Candidates from crystals that contain lanthanum with a required formation energy

This search goes through 12 crystals that contain lanthanum to find one with a formation energy of -1.7312 eV/atom within 0.1000 eV/atom. The calculations use SevenNet-0 in SevenNet 0.13.0, one crystal at a time.

Earlier calculations provide the volume per atom for every candidate, as summarised below.

```
candidate    structure  volume per atom (Å³)
LaMgInO4          I4mm                13.034
LaIn2SiGe         I4mm                24.704
NaLaZr2O6        I-42m                13.980
LaLuPCl            R3m                24.277
Ca2LaRuO6         C2/m                14.215
La2AuSi3Ge3       Amm2                21.913
SrLaBi            Imm2                37.116
NaLaZr2O6         Amm2                14.614
La4SiO8           C2/m                16.592
SrLiLaSn3O9       P3m1                13.743
Li3LaSbP          P3m1                20.648
NaLaTi2O6         Amm2                12.019
```

Since earlier results for crystals that contain lanthanum show that a larger volume per atom mostly goes with a higher formation energy, the volume per atom serves as a guide in this search.

The search begins with NaLaZr2O6 (Amm2). Its calculated formation energy is -3.1281 eV/atom.

That is below the target, so we choose LaLuPCl, whose volume per atom of 24.277 Å³ is larger. It gives -1.6882 eV/atom.

The search is complete after two runs, with this crystal as the result.